Adjusting biaxial strain in its plane to reach a target minimum direct gap in In2TeSe (single layer)

The aim is to find the biaxial strain in its plane at which the minimum direct gap of In2TeSe (single layer) reaches 1.359 eV, within 0.006 eV, using LDA calculations in GPAW. As input, the calculations used structures previously relaxed with r2SCAN. At present, the calculations can be carried out at -1, 0, +1 and +2 % only.

Starting at +1 %, the calculation gives 1.267 eV. The result lies below the target. To find out which way to move, a second run is made at -1 %, giving 1.356 eV. Here the result falls within the tolerance around the target 1.359 eV, and the search ends.